Among 9 crystals that contain copper, the crystal with a longitudinal speed of sound of 6.14 km/s, within 0.08 km/s, was searched for by calculating candidates individually with PET-OMat-S in UPET 0.3.1. For reference, the previously calculated mean nearest-neighbour distance of each candidate is given in the table.

```
candidate   structure  mean nearest-neighbour distance (Å)
TiCuRu2        P4/mmm                               2.6127
Li2CuMo2O8        P-1                               1.8619
ThCu2          P6/mmm                               2.7057
V3Cu            Pm-3n                               2.4210
CaV4CuO12         P-1                               1.7789
Cu2PtW         P4/mmm                               2.6655
CuPt7           Fm-3m                               2.7789
InCu6Bi          Pmm2                               2.6041
Cu2B2Te3S          C2                               2.1691
```

In previous work on crystals that contain copper, crystals with a larger mean nearest-neighbour distance were found for the most part to have a lower longitudinal speed of sound. This observation informed the order in which candidates were examined.

For the first candidate, TiCuRu2, the calculation gave 5.77 km/s.

To raise the value, a candidate with a smaller mean nearest-neighbour distance was selected. V3Cu, with 2.4210 Å, gave 6.14 km/s.

As the value lies within the tolerance, this is the crystal sought, found after two runs.